I go through 14 crystals that contain indium one by one, calculating the effective hole mass with SCAN in VASP, until one is within 0.1 mₑ of 1.7 mₑ. The structures were relaxed beforehand with PBEsol, not with the method used here. For each candidate the band gap is already known from earlier calculations, as follows.

```
candidate    structure  band gap (eV)
Al2In4SbP5          Pm            0.6
ScIn3B2N6           Cm            0.7
Al2Ga2InSb5       Imm2            0.4
AlGaIn2S6        P-6m2            0.8
AlInCdO4           R3m            1.5
AlGaInAs3         Pmm2            0.7
ScInN2            R-3m            1.4
Sc2AlInO6           R3            4.2
LuGa2InO6        P-3m1            2.4
Y2GaInO6         P-6m2            2.8
Al3In2As2P3        R3m            1.7
Al2GaIn2Sb5         Cm            0.5
InAlSb2         Pmn2_1            0.6
Ga3InN4             Pm            1.3
```

Earlier results for crystals that contain indium show that those with a larger band gap mostly have a larger effective hole mass. I use this to choose the next candidate.

I start with AlGaInAs3: 0.1 mₑ. Too low. I switch to a larger band gap, choosing Y2GaInO6 at 2.8 eV: 1.2 mₑ. Drawing a straight line through the last two points, I expect the target near a band gap of 3.8 eV. I take Sc2AlInO6 (4.2 eV) and get 1.8 mₑ. This crystal meets the target of 1.7 mₑ, and the search is over.